Using HSE06 in VASP, we searched for the strain along [0001] under uniaxial stress that brings the minimum direct gap of ScGaCu2O4 (P-3m1) to 3.635 eV, with a tolerance of 0.004 eV. Before these calculations, the crystal structures had been relaxed with PBEsol. Our runs are restricted to -1.6, -0.8, 0, +0.8 and +1.6 %, which means any answer must come from among these points.

A first run at 0 % yielded 3.658 eV. That was higher than wanted, but one run could not show which way to go, so we probed at +1.6 % as well and found 3.607 eV. A linear estimate from the latest two points places the target at roughly +0.72 %, and the run at the nearest setting, +0.8 %, returned 3.635 eV. Since this is within the tolerance, the search was complete.